Determination of the strain along [010] under uniaxial stress yielding a specified uniaxial stress for SiGeN2O (P2_1)

The question is at which strain along [010] under uniaxial stress the uniaxial stress of SiGeN2O (P2_1) comes to 2.610 GPa, within 0.500 GPa. It was answered by calculations with PBE using VASP. Calculations can be performed only at the following settings: -2, -1, +1 and +2 %.

The search was begun at -2 %, where -5.021 GPa was obtained.

Because more stretching needs more tensile stress, a value that is too low indicates on which side the next setting should lie. Accordingly, -1 % was tried, with a result of -2.500 GPa.

By a linear estimate, the target is reached at about +1.0 %. The run at the nearest setting, +1 %, yielded 2.584 GPa.

At +1 %, the result of 2.584 GPa satisfies the target of 2.610 GPa, so that three runs sufficed.